**Searching crystals of three elements for a target band gap**

Using LDA in GPAW, I calculate the band gap of 11 crystals of three elements one at a time until one gives 2.8 eV within 0.2 eV. Before these calculations, the structures were relaxed with PBE. The table gives the known mean atomic mass of each candidate.

<table>
<tr><th>candidate</th><th>mean atomic mass (u)</th></tr>
<tr><td>ZnCdF4 (I4_1/amd)</td><td>42.30</td></tr>
<tr><td>AlGa3Bi4 (P-43m)</td><td>134.01</td></tr>
<tr><td>TaAlO4 (C2/m)</td><td>45.32</td></tr>
<tr><td>Cs3Ag2Cl5 (P4/mmm)</td><td>79.17</td></tr>
<tr><td>MgCdTe2 (P-4m2)</td><td>97.98</td></tr>
<tr><td>Ge2SnTe3 (Cm)</td><td>107.80</td></tr>
<tr><td>BeCuP (P4/nmm)</td><td>34.51</td></tr>
<tr><td>GaHO2 (Pmn2_1)</td><td>25.68</td></tr>
<tr><td>Ga5AsP4 (Cm)</td><td>54.74</td></tr>
<tr><td>Zr2GeO6 (C222)</td><td>39.01</td></tr>
<tr><td>Hf2SiC (R-3m)</td><td>99.27</td></tr>
</table>

For crystals of three elements, a higher mean atomic mass has mostly gone with a smaller band gap in earlier results, and this guided my choice.

I start with Ge2SnTe3, whose band gap comes out at 0.3 eV. The result is too low. I move to a lower mean atomic mass and try Ga5AsP4 (54.74 u), which gives 1.1 eV. Since the value is below the target, I choose BeCuP, whose mean atomic mass is lower at 34.51 u. Its result is 0.0 eV. The result for BeCuP moved away from the target, against the rule of thumb, so the mean atomic mass is not all that counts. I continue the search. To bring the value up, I pick GaHO2, with a lower mean atomic mass (25.68 u), and get 2.9 eV. So this crystal is the one I was looking for, found after four runs.